The work function was to come to 4.804 eV, within 0.040 eV, for one of 13 films with (010) faces that contain silicon. The candidates were calculated singly with PBE in VASP.

Each candidate's mean nearest-neighbour distance, known from previous calculations, is shown in the table below.

```
candidate,crystal structure,film,mean nearest-neighbour distance (Å)
Sc2Pt3Si2(010),Pbam,8.7 Å,2.553
ScNbSi2(010),Pmc2_1,5.2 Å,2.534
PtIrSi2(010),P2_1/m,8.9 Å,2.375
Ca2AgSi(010),Amm2,7.8 Å,2.810
Ti2NiPtSi2(010),Pmc2_1,14.5 Å,2.432
TiTaSi4(010),Amm2,3.6 Å,2.474
TiNbSi2(010),Immm,9.1 Å,2.589
W3MoSi8(010),Immm,3.9 Å,2.516
WSiGe(010),Cmcm,4.0 Å,2.519
W3Si5Ge(010),Fmm2,20.7 Å,2.574
Ni3Pd2PtSi3(010),Amm2,5.3 Å,2.339
NiPtSiGe(010),P2_1/m,7.2 Å,2.332
NiSi(010),Pnma,8.4 Å,2.267
```

Among films with (010) faces that contain silicon, earlier results had shown that the work function was mostly smaller where the mean nearest-neighbour distance was larger. The candidates were picked with this in mind.

The first candidate was TiTaSi4(010), with a work function of 4.667 eV. The value was below the target. A smaller mean nearest-neighbour distance was needed, and Ti2NiPtSi2(010), at 2.432 Å, gave 4.122 eV. With Ti2NiPtSi2(010), the result moved away from the target despite its mean nearest-neighbour distance. The rule of thumb did not hold here, and the search went on. Since the value fell short of the target, NiSi(010), with its smaller mean nearest-neighbour distance of 2.267 Å, was taken next, giving 4.809 eV. This crystal met the target within the tolerance, so the search ended here.